### Matching a target ionisation energy within a set of films with (110) faces that contain arsenic

We search 10 films with (110) faces that contain arsenic for one with an ionisation energy of 4.91 eV to within 0.03 eV, running r2SCAN calculations in GPAW one candidate at a time. For each candidate, the band gap is known from earlier calculations and appears below.

| candidate | crystal structure | film | band gap (eV) |
|---|---|---|---|
| Al7Sb2As5(110) | – | 14 Å, Sb at the surface | 0.6 |
| AlAs(110) | zinc blende | 8.1 Å | 1.5 |
| CdGeAs2(110) | I-42d | 8.6 Å | 0.8 |
| Al7As5N2(110) | – | 14 Å, N at the surface | 0.3 |
| GaAs(110) | zinc blende | 10.2 Å | 1.1 |
| Ti2Rh2AsP(110) | – | 8 Å, P at the surface | 0.2 |
| BSi2As(110) | I-42d | 3.6 Å | 0.4 |
| LiMgAs(110) | half-Heusler | 8.8 Å | 2.0 |
| CdSnAs2(110) | I-42d | 4.3 Å | 1.3 |
| Al3SbAs2(110) | – | 12 Å, Sb at the surface | 0.7 |

Among films with (110) faces that contain arsenic, a larger band gap has mostly gone with a higher ionisation energy in earlier results, which helps us decide what to try.

The first candidate is Al7As5N2(110), with an ionisation energy of 4.74 eV. Since the result is below the target, we pick a crystal with a larger band gap, namely Al7Sb2As5(110) (0.6 eV). It gives 4.99 eV. Linear estimate from the last two results: a band gap of about 0.5 eV. The nearest remaining candidate is BSi2As(110), with 0.4 eV, and it gives 4.93 eV. That lies close enough to 4.91 eV, so this is the crystal the search was meant to find.